At which strain along [1-100] under uniaxial stress does the density of CoPtO2 (R-3m) reach 11.873 g/cm³, to within 0.008 g/cm³? We answer this with PBEsol calculations in the unnamed plane-wave code. Only the settings -3, -2, -1 and 0 % are available for runs.

The search begins with a run at −1 %, which gives 11.824 g/cm³. So far the result is too low, and stretching a crystal usually lowers its density. That points to −2 % as the next setting. It gives 11.876 g/cm³. That is close enough to the target of 11.873 g/cm³, and the search stops. An interpolation between the runs puts the exact value of 11.873 g/cm³ at about −1.94 %.